## A target band gap among crystals that contain silicon

Calculations with LDA in GPAW are run on 10 crystals that contain silicon in turn. The aim is a band gap of 4.32 eV. The tolerance is 0.20 eV. The crystal structures were relaxed beforehand with r2SCAN. The following table lists the mean atomic mass of the candidates, which is already known.

```
candidate,structure,mean atomic mass (u)
SiGeO4,P6_3mc,27
SnSiO4,P-42_1m,35
Si3N4,P6_3/m,20
TiSi5C6,P3m1,22
NbSi2C3,P3m1,31
ZrTi3Si4,Pm,43
TiNiSi,P-62m,45
CoNiRuSi6,P3m1,43
Si6Ge3Sn3N16,P1,35
SiPb3,R3m,162
```

In earlier results for crystals that contain silicon, the mean atomic mass and the band gap mostly move in opposite directions. Candidates with a higher mean atomic mass are therefore expected to have a smaller band gap. This guides the choice.

1. CoNiRuSi6 is calculated first. It gives 0.00 eV.
2. The target is higher than this result. The next choice is Si3N4, whose mean atomic mass is lower, at 20 u. It gives 4.16 eV.

Its result matches the target of 4.32 eV within the tolerance. This crystal is the one sought.